I looked for the biaxial strain in the (0001) plane at which HfS2 (CdI2 type) has a mean nearest-neighbour distance of 2.533 Å, allowing 0.001 Å either way, and used PET-MAD-S 1.6+D3(BJ) in UPET 0.3.1 for every run. The available settings are -3, -2, -1 and 0 %. No runs are possible between or beyond these values.

The search began at 0 %, with a result of 2.541 Å.
The value so far is too high. Since stretching a crystal usually moves its atoms apart, I moved to -1 %, which gave 2.533 Å.
Since this lies within the tolerance, no further runs were needed. The search took two runs in total.